## Matching a required density of CoNiSiGe (P2_1) through the biaxial strain in the (100) plane

This search looked for the biaxial strain in the (100) plane that gave CoNiSiGe (P2_1) a density of 7.68 g/cm³, within 0.01 g/cm³. The density was calculated with PBE, using VASP. The only settings at which runs could be carried out were -1.5, -1, -0.5 and 0 %.

At 0 %, the first calculation gave 7.57 g/cm³.

At this point the value was too low. From physics, stretching a crystal usually lowers its density. Following this, -0.5 % was run next and gave 7.61 g/cm³.

A straight line through the last two runs reached the target at about -1.37 %. The nearest available setting was -1.5 %, which gave 7.68 g/cm³.

This result was close enough to the target of 7.68 g/cm³, and the search was stopped after three runs.